Here the task is to find, among 8 crystals of space group Immm, a crystal whose shear modulus is 49.6 GPa, with a tolerance of 2.0 GPa. Each candidate is calculated separately with MEAM, running LAMMPS 22 Jul 2025.

Earlier calculations give me the mean nearest-neighbour distance for each candidate, as follows.

```
candidate  mean nearest-neighbour distance (Å)
Ni2Pd                                     2.57
Co2Ni3                                    2.49
Cu4Pt                                     2.56
Co2Ni5                                    2.49
Ni6Pd                                     2.48
FeCo4                                     2.47
Al6Co                                     2.65
Co3Cu2                                    2.49
```

For crystals of space group Immm, I know from earlier results that the shear modulus mostly falls as the mean nearest-neighbour distance rises. Where I need a lower shear modulus, I pick a candidate whose mean nearest-neighbour distance is larger.

My first choice is FeCo4, with a result of 77.7 GPa. The result is too high. The next candidate should have a larger mean nearest-neighbour distance, so I take Cu4Pt, with 2.56 Å, and obtain 48.3 GPa. With 48.3 GPa, Cu4Pt meets the target. I needed two runs to get there.